**Selecting from crystals that contain nickel by density**

For 12 crystals that contain nickel, the question is which one has a density of 5.9 g/cm³, give or take 0.2 g/cm³. The density of each candidate is calculated in turn with PBE+U in VASP.

Below, each candidate is shown with its mean atomic mass, which is available in advance.

| candidate | structure | mean atomic mass (u) |
|---|---|---|
| RbNiF3 | cubic perovskite | 40 |
| Y2NiPtSb2 | P-4m2 | 113 |
| CoNiO2 | R-3m | 37 |
| LuNiSb | half-Heusler | 118 |
| YNiSb | half-Heusler | 90 |
| LuNiBi | half-Heusler | 148 |
| KNiF3 | cubic perovskite | 31 |
| NiO | P4_2/mmc | 37 |
| Ni3O4 | Fd-3m | 34 |
| NiSbO3 | R3 | 46 |
| BaSrCoNiO5 | Pmmm | 47 |
| LuNiP | half-Heusler | 88 |

The choice of candidates follows a pattern seen in earlier results for crystals that contain nickel: a higher mean atomic mass mostly comes with a higher density. The first candidate is KNiF3, and its density comes out as 3.9 g/cm³. That is too low, so a crystal with a higher mean atomic mass comes next: LuNiP, with 88 u. It gives 8.9 g/cm³. The last two results, joined by a straight line, point to a mean atomic mass near 54 u. Next is BaSrCoNiO5, whose mean atomic mass of 47 u is the closest remaining. The result is 6.0 g/cm³. That makes it the crystal sought, and the search stops after three runs.